This section searches 9 crystals of space group Pmmm for a mean nearest-neighbour distance of 2.54 Å, with a tolerance of 0.01 Å. Each candidate is calculated in turn with PBEsol using the unnamed code. The mean atomic mass of each candidate is already known and is listed below.

```
candidate    mean atomic mass (u)
Ti3TaMn4                    68.04
Fe3Ni5PdPt3                 96.06
NiAuPd4Sn2                 114.85
Al5Ru                       39.33
AgPtW3Mo3                  142.79
NiCuPd4Sn2                  98.17
NiAgPd4Sn2                 103.71
MnCo3Pd2Pt2                104.34
Ge3SnO8                     38.72
```

Within crystals of space group Pmmm, earlier results link a higher mean atomic mass to a larger mean nearest-neighbour distance in most cases. The candidates are chosen accordingly.

1. The calculation for NiAgPd4Sn2, taken first, yields 2.76 Å.
2. This result is too high, so the next candidate has a lower mean atomic mass: Ti3TaMn4, with 68.04 u. It gives 2.55 Å.

With this result the search for a crystal matching 2.54 Å is complete.